## Searching among crystals with the cubic Laves structure for a target maximum zone-centre phonon frequency without LO shift

This section seeks, among 10 crystals with the cubic Laves structure, one whose maximum zone-centre phonon frequency without LO shift is 289.34 cm⁻¹ within 10.00 cm⁻¹. Each candidate is calculated in turn with r2SCAN in VASP 6.6.1.

The mean atomic mass is already known for every candidate and is listed below.

```
candidate  mean atomic mass (u)
BeCu2                      45.4
ZrW2                      153.0
MgCu2                      50.5
SrPd2                     100.2
SrRh2                      97.8
CaIn2                      89.9
BaAl2                      63.8
BaPd2                     116.7
CaPd2                      84.3
TaBe2                      66.3
```

Within crystals with the cubic Laves structure, earlier results show that the maximum zone-centre phonon frequency without LO shift is mostly lower where the mean atomic mass is higher. This tendency guides the selection.

For SrPd2, the first candidate, the maximum zone-centre phonon frequency without LO shift comes out as 211.33 cm⁻¹. Next comes CaPd2, chosen for its lower mean atomic mass of 84.3 u because the last result was too low, and it yields 250.00 cm⁻¹. According to a linear estimate from the last two results, the target lies at a mean atomic mass of about 68.1 u. Among those left, TaBe2 is nearest (66.3 u) and gives 660.29 cm⁻¹. After three runs, the search ends without a match. Going by the results so far and the rule that guided the search, the wanted crystal should have a mean atomic mass between 66.3 u and 84.3 u, yet none of the untried candidates falls in that range. The closest result was that of CaPd2, with 250.00 cm⁻¹.